### Minimum direct gap across crystals of two elements: a screening study

The question is which of 12 crystals of two elements has a minimum direct gap of 1.4 eV, within 0.2 eV. The minimum direct gap is calculated for one candidate at a time with PBE+D3(BJ) in ABINIT 10.8.3. All calculations start from structures previously relaxed with PBEsol. The table below lists the mean atomic mass, already known, for each candidate.

| candidate | structure | mean atomic mass (u) |
|---|---|---|
| MgTe | P6_3mc | 75.95 |
| ZnS | NiAs type | 48.72 |
| Al2O3 | R-3c | 20.39 |
| CaF2 | fluorite | 26.02 |
| ZnTe | P6_3mc | 96.49 |
| SiO2 | fluorite | 20.03 |
| ZnTe | P6_222 | 96.49 |
| CdTe | P6_222 | 120.00 |
| SnC | P6_3mc | 65.36 |
| HgTe | P3_221 | 164.09 |
| Si3N4 | Fd-3m | 20.04 |
| ZnO | zinc blende | 40.69 |

The choice draws on earlier results for crystals of two elements: those with a higher mean atomic mass mostly show a smaller minimum direct gap.

Starting with HgTe, the calculation gives 0.5 eV. With the result too low, ZnTe (P6_3mc) is chosen for its lower mean atomic mass of 96.49 u. It yields 1.4 eV. Thus the crystal being looked for is found after two runs.